Finding the biaxial strain in the (001) plane at which RbI (CsCl type) reaches a target strain normal to the plane

At which biaxial strain in the (001) plane the strain normal to the plane of RbI (CsCl type) comes to 0.35 %, within 0.07 %, is settled here by calculations with PBEsol in GPAW. Within this work, runs are possible at -2, -1, +1 and +2 % and at no other settings.

A first run is made at +2 % and gives -0.66 %. It is known that a crystal that is stretched in a plane usually gets thinner across it. With the present value too low, the next run therefore uses +1 %, which yields -0.35 %.

The last two runs, joined by a straight line, place the target at about -1.3 %. At -1 %, the nearest setting to that, the result is 0.39 %. With this value inside the tolerance, the search is complete after three runs.